## Search for a target bulk modulus among crystals of four elements

Calculations with MACE-MPA-0+D3(BJ) in MACE are used to find which of 11 crystals of four elements has a bulk modulus of 35 GPa to within 5 GPa, treating one candidate at a time. The table below lists the volume per atom of each candidate, as obtained in earlier calculations.

```
candidate            volume per atom (Å³)
Al2GaIn2As5 (Cm)                     24.9
Al3In3Sb4As2 (Cm)                    29.4
Bi2Sb2Te3Se3 (Cm)                    30.1
ErYV2O8 (I-4)                        12.0
MgZn3CdO5 (R3m)                      12.9
BaSr2Hf3O9 (P4/mmm)                  14.2
In4SbAsP2 (P-42m)                    28.6
BaHfAs2O8 (P-3m1)                    16.5
Al5InAs5P (Cm)                       23.1
Hf2Sn2Se3S5 (Cm)                     23.1
YSc4In2N7 (Cm)                       12.1
```

Earlier results for crystals of four elements show that those with a larger volume per atom mostly have a lower bulk modulus. This guides the choice of candidates. The first crystal taken up is In4SbAsP2, and its bulk modulus is found to be 60 GPa. Since the value exceeds the target, the next candidate should have a larger volume per atom. The calculation for Bi2Sb2Te3Se3, whose volume per atom is 30.1 Å³, gives 31 GPa. This lies within the tolerance, and the crystal is accordingly the one being looked for.